Selecting from crystals that contain titanium by mean nearest-neighbour distance

Goal: a mean nearest-neighbour distance of 2.072 Å (tolerance 0.030 Å) among 9 crystals that contain titanium. Method: MACE-MPA-0 in MACE, one candidate per run. The table below lists the mean atomic mass of each candidate, which was already known.

```
candidate,structure,mean atomic mass (u)
TiTaSiGe,Pmmm,82.4
SrCaTiO4,I4mm,34.2
RbTiCuPN,Pmm2,48.4
TiTa2RuPb4O12,I4/mmm,76.6
TiCu,WC type,55.7
HfTiSn2O6,I4mm,56.0
TiGeO4,F-43m,30.7
Zr2TiSe6,P-3m1,78.2
Sr3Ti2RuO9,P4/mmm,40.2
```

Earlier results for crystals that contain titanium show that those with a higher mean atomic mass mostly have a larger mean nearest-neighbour distance. I use this to guide the choice.

1. I started with TiGeO4 and obtained 1.759 Å.
2. The result is below the target. Next came RbTiCuPN, with a higher mean atomic mass of 48.4 u, which gave 2.293 Å.
3. A straight line through the last two results puts the target at a mean atomic mass of about 41.1 u. Of the remaining candidates, Sr3Ti2RuO9 comes nearest (40.2 u), and it gave 2.130 Å.
4. From a straight line through the last two results, the target lies at a mean atomic mass of about 37.3 u. The run for SrCaTiO4, the nearest remaining candidate at 34.2 u, gave 2.081 Å.

With this result inside the tolerance, I have found the crystal, after four runs.